Question: which of 15 crystals that contain phosphorus has a band gap of 0.520 eV, within 0.040 eV? The band gap is calculated with LDA in Quantum ESPRESSO, one candidate at a time. Relaxation of the structures was done earlier, with r2SCAN.

Known mean atomic mass for each candidate:

| candidate | structure | mean atomic mass (u) |
|---|---|---|
| Ag6AsPO8 | P23 | 55 |
| CdSnAsP | R3m | 84 |
| CaAgP | P-62m | 60 |
| GaB2P3 | P3m1 | 31 |
| MgGeAsP | I2_12_12_1 | 51 |
| AlP | zinc blende | 29 |
| Al2GaInP4 | R3m | 45 |
| In8Sb3As2P3 | Pm | 95 |
| K4CdAsP | R3m | 54 |
| NbP | I4_1md | 62 |
| GaIn3P4 | Pmm2 | 67 |
| Hg2Ge2Sb3P | C2 | 118 |
| ZnSnP2 | P-4m2 | 62 |
| B3As2P | Imm2 | 36 |
| AlSiP | R3m | 29 |

For crystals that contain phosphorus, earlier results indicate that the band gap is mostly smaller where the mean atomic mass is higher. The search uses this to decide which candidate to try.

First candidate: Hg2Ge2Sb3P, with 0.000 eV. Below the target. A lower mean atomic mass is needed, so In8Sb3As2P3 comes next, with 95 u. Its result is 0.000 eV. That is too low. So the next candidate has a lower mean atomic mass: GaIn3P4, with 67 u. It gives 0.492 eV. This is the one that was looked for, with the target of 0.520 eV met.